To identify which of 10 crystals of space group Im-3m reaches a Young's modulus of 173.4 GPa within 7.0 GPa, the Young's modulus is calculated candidate by candidate with PBEsol as implemented in VASP. Values of the mean nearest-neighbour distance are available from earlier calculations for all candidates and are collected in the table below.

```
candidate,mean nearest-neighbour distance (Å)
Ti4FeRe3,2.6418
Y4Cd3Hg,3.1876
TiAl3Ni4,2.5051
Y3ScAg4,3.0613
Al4NiOs3,2.5731
Sc4Ag3Rh,2.8842
Nb7Au,2.8195
Al4Ni3Ru,2.5074
Mg4AuRh3,2.6973
Y4In3Cu,3.1669
```

Earlier results indicate that, within crystals of space group Im-3m, the Young's modulus mostly falls as the mean nearest-neighbour distance rises: those with a larger mean nearest-neighbour distance have a lower Young's modulus. The search was directed on this basis.

The first candidate is Sc4Ag3Rh, for which a Young's modulus of 103.5 GPa is obtained.

The result lies below the target. Accordingly, Ti4FeRe3, whose mean nearest-neighbour distance of 2.6418 Å is smaller, is calculated next and gives 261.1 GPa.

A straight-line estimate through the latest two results gives a mean nearest-neighbour distance of about 2.7767 Å. Of the candidates not yet calculated, Nb7Au lies nearest, at 2.8195 Å, and yields 195.5 GPa.

No further crystal was identified. From the results obtained so far and the rule used to guide the search, the desired crystal is expected to have a mean nearest-neighbour distance between 2.8195 Å and 2.8842 Å, yet none of the remaining candidates falls in this interval. The closest value was found for Nb7Au, at 195.5 GPa.